# A search over biaxial strain in the (001) plane for a target volume per atom in Ba2ZrSnO6 (P4/mmm)

We want to find the biaxial strain in the (001) plane at which Ba2ZrSnO6 (P4/mmm) has a volume per atom of 14.553 Å³, to within 0.050 Å³. The calculations are done with PBEsol in VASP 6.6.1. The runs can only be carried out at the following settings: -2.4, -1.2, 0, +1.2 and +2.4 %.

Run 1 is made at -1.2 %. Result: 14.088 Å³.

Known from physics: stretching a crystal usually gives it more volume. With the current value too low, the search moves to +1.2 % and obtains 14.585 Å³.

The result is within the tolerance, which completes the search. In total we made two runs.